I looked for a crystal among 12 crystals of space group I-42m whose band gap is 2.68 eV to within 0.10 eV, computing one at a time with PBE in GPAW 26.7.0. Each candidate's mean nearest-neighbour distance, from earlier calculations:

| candidate | mean nearest-neighbour distance (Å) |
|---|---|
| SiGe7 | 2.4600 |
| KScTi2O6 | 2.0608 |
| Cu3AsSe4 | 2.4242 |
| Na3PS4 | 2.3430 |
| Rb3SbSe4 | 2.8601 |
| Rb3NbO8 | 1.8884 |
| LiMn2InTe4 | 2.7308 |
| Mn2InCuTe4 | 2.6599 |
| Cu2HgSiTe4 | 2.6216 |
| Mg4SnPbP4 | 2.7056 |
| Ag3AsSe4 | 2.5099 |
| YAl2BiO6 | 2.0089 |

Earlier results for crystals of space group I-42m show that a larger mean nearest-neighbour distance mostly goes with a smaller band gap, which guides the choice here.

The first candidate is Rb3SbSe4, with a band gap of 1.42 eV. Fell short. Next, Ag3AsSe4, whose mean nearest-neighbour distance is smaller at 2.5099 Å, gives 0.00 eV. That went against the rule of thumb: Ag3AsSe4 is further from the target, so more than the mean nearest-neighbour distance matters. As the value fell short of the target, Rb3NbO8, whose mean nearest-neighbour distance is smaller at 1.8884 Å, was calculated next and gave 2.82 eV. A linear estimate from the last two points gives a mean nearest-neighbour distance of about 1.9193 Å. YAl2BiO6 (2.0089 Å) is nearest and gives 2.68 eV. That is the one, so no further candidates need to be checked.